Which of 12 crystals of space group C2 has a minimum direct gap of 7.2 eV, to within 0.3 eV? To answer this, the minimum direct gap is calculated for one candidate at a time, with G0W0@PBE in VASP. The calculations use structures that had previously been relaxed with PBEsol. The candidates, with their known mean atomic mass, are listed in the following table.

```
candidate  mean atomic mass (u)
B3BiO6                    33.74
SiGeO4                    27.45
GePb2O6                   64.78
SnC3O8                    23.56
Si3GeO8                   23.74
Si2SnO6                   30.10
GeC3O8                    19.72
Ge2SnO6                   40.00
Li4YTaO6                  32.80
Pb2CO6                    58.04
Si3SnO8                   27.58
SiGe2SnO8                 35.00
```

Since earlier results for crystals of space group C2 show the minimum direct gap mostly to be smaller when the mean atomic mass is higher, the candidates are chosen with this in mind.

Starting with Si3GeO8, we obtain a minimum direct gap of 8.1 eV.

That is too high, so the next candidate is a crystal with a higher mean atomic mass: Si2SnO6, whose mean atomic mass is 30.10 u. It gives 6.3 eV.

Assuming a straight line through the last two results gives an estimated mean atomic mass of 26.92 u. Of the candidates still open, SiGeO4, with 27.45 u, is closest. It gives 7.4 eV.

This crystal meets the requirement, and the search is complete.